### Searching crystals of space group Cm for a wanted effective electron mass

Take 10 crystals of space group Cm. We look for an effective electron mass of 0.5 mₑ, with a tolerance of 0.1 mₑ. We calculate one crystal after another with LDA in VASP.

The table below lists the band gap for each candidate. These values come from earlier calculations.

| candidate | band gap (eV) |
|---|---|
| Ga2Cd3GeO8 | 0.529 |
| Al3Ga4As7 | 1.052 |
| ScAlN2 | 1.175 |
| AlGa4InN6 | 1.725 |
| Na4SiGeO6 | 3.430 |
| ZnCd3TeSe2S | 0.500 |
| Sc4ZrHfSi2O14 | 4.562 |
| Li2MgSiSe3S | 2.412 |
| Cs2Hg2Sb2SeS5 | 1.060 |
| Zn7Te5SeS | 0.979 |

We can lean on earlier results for crystals of space group Cm. In those, the effective electron mass is mostly larger where the band gap is larger. So we pick candidates with that in mind. The first candidate is ZnCd3TeSe2S. Its effective electron mass comes out at 0.1 mₑ. Too low. We move to ScAlN2, whose band gap is larger at 1.175 eV. That gives 0.5 mₑ. This meets 0.5 mₑ within the tolerance. So the search has found its crystal.